**Worked solution: a target density of states near the Fermi level among crystals that contain iron**

I search 12 crystals that contain iron for a density of states near the Fermi level of 0.85 states/eV per atom, allowing 0.02 states/eV per atom. One candidate at a time, I compute the density of states near the Fermi level with PBEsol in GPAW 26.7.0.

Known in advance is the mean atomic mass of each candidate, as follows.

```
candidate,mean atomic mass (u)
LaFeO3 (Imma),49
Fe2Co3Pt (Cmmm),81
FeSbO3 (R3c),45
LuFe2BiO6 (P4/mmm),59
Fe3GeN (Cmcm),51
Fe6NiPd (P4/mmm),63
CaFeO2 (P4/mmm),32
BaFe2BiP (I4mm),98
SrZrFe4Ge4 (C2/m),69
CrFeB4 (P-6m2),25
TaFe2 (cubic Laves),98
Zn4Fe3 (C2/m),61
```

In earlier results for crystals that contain iron, the density of states near the Fermi level is mostly higher when the mean atomic mass is higher. This tells me which candidate to try. I start with TaFe2, whose density of states near the Fermi level comes out as 1.31 states/eV per atom. To bring the value down I need a lower mean atomic mass, so I calculate LuFe2BiO6 (59 u) and find 0.54 states/eV per atom. To bring the value up I need a higher mean atomic mass, so I calculate Fe2Co3Pt (81 u) and find 0.85 states/eV per atom. This is the crystal I was looking for, found after three runs.